### Which biaxial strain in the (010) plane gives Ga2O3 (C2/m) the desired band gap

We ask at which biaxial strain in the (010) plane the band gap of Ga2O3 (C2/m) reaches 2.39 eV, within 0.01 eV. PBEsol calculations in Quantum ESPRESSO answer this. Calculations are available only at -3, -2, -1 and 0 %.

At 0 %, the result is 2.24 eV. The search began at an end of the available settings. That result falls short of the target. The next candidate is -1 %, on the only side left. It yields 2.34 eV. The change was in the right direction but too small. We go further, to -3 %, and obtain 2.43 eV. Drawing a straight line through the last two results points to about -2.1 %. At the nearest setting, -2 %, the result is 2.39 eV. This is within the tolerance of the target, so the search stops.

The following table gives every run in sequence.

\begin{tabular}{lr}
\hline
strain (\%) & band gap (eV) \\
\hline
0 & 2.24 \\
-1 & 2.34 \\
-3 & 2.43 \\
-2 & 2.39 \\
\hline
\end{tabular}